The question was at which uniaxial strain along z the band gap of Ga2O3 (corundum) reaches 2.54 eV, within 0.01 eV. It was answered by calculations with PBE in the unnamed code. Only -3, -2.25, -1.5, -0.75 and 0 % are available as settings for these runs.

The search was started at -2.25 %, where 2.59 eV was obtained. Too high a value was obtained, and one run does not show which way to go. A second run at -0.75 % gave 2.47 eV. A linear estimate from the last two runs puts the target at about -1.63 %, so the nearest setting available, -1.5 %, was used next. It gave 2.53 eV. With this result the target of 2.54 eV is reached within the tolerance, and the search was ended after three runs.